We look for a bulk modulus of 52.3 GPa, within 6.0 GPa, among 12 crystals of space group P4/mmm. Each candidate gets its own PBEsol calculation in CP2K. For each candidate, the mean nearest-neighbour distance is known from earlier calculations. The table shows these values.

| candidate | mean nearest-neighbour distance (Å) |
|---|---|
| KLaTi2O6 | 2.0950 |
| TaPbNO2 | 2.1805 |
| SnPb | 3.4781 |
| GeSnTeSe | 2.9910 |
| BaTaAsO2 | 2.3565 |
| GeSnS2 | 2.8062 |
| CuGeTeSe | 2.7303 |
| AlInSe2 | 2.8328 |
| HfAl | 2.9571 |
| AlAg | 2.8113 |
| HfZn2Ga | 2.7871 |
| Ba2TaSnO6 | 2.2138 |

We rely on a trend seen in crystals of space group P4/mmm. There, the bulk modulus is mostly lower when the mean nearest-neighbour distance is larger. The trend applies only to crystals of space group P4/mmm. For the first candidate, TaPbNO2, the bulk modulus is 211.8 GPa. Too high. Next comes SnPb, whose mean nearest-neighbour distance is larger at 3.4781 Å. Its result is 48.7 GPa. The result matches the target within the tolerance. The search ends with this crystal after two runs.